Our task is to find, among 15 crystals that contain niobium, a crystal whose maximum zone-centre phonon frequency without LO shift equals 244.29 cm⁻¹ within 20.00 cm⁻¹. Calculations with PET-OMat-S in UPET 0.3.1 are carried out for one candidate at a time.

The volume per atom of each candidate is known from earlier calculations and is listed in the following table.

```
candidate,volume per atom (Å³)
Nb6P5C (P2/m),15.770
HfNb4C2N3 (R3m),11.410
NbNiSi2Ge2 (C2),14.945
BaNbPt4 (F-43m),19.578
TaNb3C4 (Cmmm),11.382
Na2TaNbN4 (C2/m),12.227
Ti2TaNbSi4 (Pmmm),15.445
TaNbIrRu5 (Pmm2),14.865
TiNbRu2O8 (Cmmm),11.199
NbV (CsCl type),15.950
TaNbMo2 (Heusler),16.897
Ca2NbFeO6 (Amm2),12.821
TaNb3P4 (C2),16.098
NbAl6W (Cmmm),15.573
NbAl2Co (I-4m2),14.643
```

Since earlier results for crystals that contain niobium show that a larger volume per atom mostly accompanies a lower maximum zone-centre phonon frequency without LO shift, we let the volume per atom guide the choice.

The first candidate is TaNb3C4. Its maximum zone-centre phonon frequency without LO shift comes out as 642.16 cm⁻¹. The result exceeds the target. We therefore turn to NbV, whose volume per atom is larger at 15.950 Å³, and obtain 233.43 cm⁻¹. The target is met by NbV, at 233.43 cm⁻¹. In all, two runs were needed.